## Minimum direct gap across crystals of space group Cm: a targeted search

With PBEsol in FLEUR, 11 crystals of space group Cm are calculated one at a time until a minimum direct gap within 0.07 eV of 1.71 eV is found. The structures used here come from an earlier relaxation carried out with r2SCAN.

The candidates with their known mean atomic mass are as follows.

```
candidate,mean atomic mass (u)
BaSrBi2O6,73.9
Al2AsP,40.0
Al3InN4,31.5
NaLiY2S4,42.0
GaAl3N4,25.8
Ge2TeS,76.2
NaLiY2Te4,89.8
Y3Sc2In3N8,50.8
Ge2TeSe,88.0
Pb2TeS,143.5
Ge2Sn2Te3Se,105.6
```

Among crystals of space group Cm, earlier calculations indicate that a higher mean atomic mass usually goes with a smaller minimum direct gap, and the search is guided accordingly. The first candidate is Y3Sc2In3N8, and its minimum direct gap comes out at 1.15 eV. The result falls short of the target. The next candidate therefore has a lower mean atomic mass: GaAl3N4 (25.8 u), which gives 3.48 eV. On a linear estimate the target corresponds to a mean atomic mass of about 44.8 u. Among those left, NaLiY2S4 lies closest with 42.0 u. Its result is 1.77 eV. This is the crystal that was sought, and the search ends.